This section finds the biaxial strain in the (100) plane at which Fe3CoNi8 (Pmmm) has a volume per atom of 11.03 Å³, within 0.01 Å³. The runs use MACE-MPA-0 in MACE. Values can be obtained at -2.25, -1.5, -0.75 and 0 %, but not in between.

Starting at 0 %, the value is 11.18 Å³. The result so far is too high. Since stretching a crystal usually gives it more volume, the next setting is -1.5 %. It gives 11.03 Å³. With this, the target is reached. Two runs were needed in total.